## Strain along [11-20] under uniaxial stress required for a target volume per atom in GaInSbAs (R3m)

Calculations with PET-MAD-S 1.6, carried out in UPET, were used to determine the strain along [11-20] under uniaxial stress at which the volume per atom of GaInSbAs (R3m) equals 28.53 Å³ within 0.02 Å³. Results exist for the settings -0.75, 0, +0.75 and +1.5 % only. Intermediate settings were not computed.

The first run, at +0.75 %, gives 28.74 Å³. As stretching a crystal usually gives it more volume, and the value obtained so far was too high, the search continued with 0 %. The result was 28.63 Å³.

A linear estimate from the last two results places the target near −0.68 %. The closest setting, −0.75 %, gives 28.53 Å³. With 28.53 Å³ at −0.75 %, the target of 28.53 Å³ is met. In total, three runs were required.

The following table gives all runs described above, in the order in which they were made.

```json
[
  {"strain (%)": 0.75, "volume per atom (Å³)": 28.74},
  {"strain (%)": 0, "volume per atom (Å³)": 28.63},
  {"strain (%)": -0.75, "volume per atom (Å³)": 28.53}
]
```